This experiment determines, with PBE in CP2K 2026.2, the thickness of a film with (10-10) faces at which ZnS (P6_3mc) has an ionisation energy within 0.006 eV of 5.995 eV. Calculations can be carried out at the following settings only: 6.7, 10, 13.3 and 16.7 Å.

First setting: 13.3 Å. Result: 5.871 eV.

The result lies below the target. A single run cannot indicate the direction of change, so a second is made at 16.7 Å, returning 5.870 eV.

Wrong direction, reversed. Next run at 10 Å: 5.893 eV.

The change was in the right sense but too small. A run further along, at 6.7 Å, yields 5.995 eV.

This is within the tolerance, and the search ends.

The following table lists the runs in full, in the order in which they were done.

| thickness (Å) | ionisation energy (eV) |
|---|---|
| 13.3 | 5.871 |
| 16.7 | 5.870 |
| 10 | 5.893 |
| 6.7 | 5.995 |